The aim here is to find the pressure at which TiO2 (P4_2/mnm) attains a mean nearest-neighbour distance of 1.9398 Å, to within 0.0010 Å. The mean nearest-neighbour distance is computed with PBE in VASP. Calculations are available only at the following settings: 0, 3, 6 and 12 GPa.

A first calculation at 0 GPa gives a value of 1.9605 Å. The current value is too high, and the physics offers a clear guide here: pressure usually brings the atoms closer together. Following this, the search turns to 6 GPa, where the value is 1.9498 Å.

A straight line through the last two runs reaches the target at about 11.6 GPa. The nearest available setting is 12 GPa, which gives 1.9394 Å. The value falls within the tolerance, and the search stops here, having used three runs.